Here the question is which of 11 crystals that contain sulfur reaches a volume per atom of 20.841 Å³, within 0.500 Å³. We answer it by calculating one candidate after another with PBEsol in VASP.

Each candidate's mean atomic mass is known in advance, as the following table shows.

| candidate | mean atomic mass (u) |
|---|---|
| In2HgS4 (spinel) | 79.78 |
| LaSc2S4I (P4/mmm) | 60.50 |
| Pr3BePS4 (P-43m) | 65.66 |
| CdCu2SnSe2S2 (Pc) | 72.53 |
| YCuSO (P-6m2) | 50.13 |
| Zn3Be2SeS4 (R3m) | 42.14 |
| Zn4TeSeS2 (P3m1) | 66.53 |
| Sn2SO3 (R-3m) | 52.91 |
| Sn4Te3SeS4 (Cm) | 88.74 |
| Cd4Te2SeS (Cm) | 101.98 |
| SrAg4CS (P-6m2) | 80.45 |

For crystals that contain sulfur, earlier results link a higher mean atomic mass to a larger volume per atom in most cases, and the search relies on this link.

First in line is Sn4Te3SeS4, with a calculated volume per atom of 26.778 Å³.

Too high, so we pick a crystal with a lower mean atomic mass. The choice is Pr3BePS4, at 65.66 u, which gives 23.520 Å³.

From the last two results, a linear estimate places the target at a mean atomic mass of about 46.68 u. We choose YCuSO, whose mean atomic mass of 50.13 u is nearest, and obtain 20.605 Å³.

This matches the target of 20.841 Å³, and the search stops after three runs.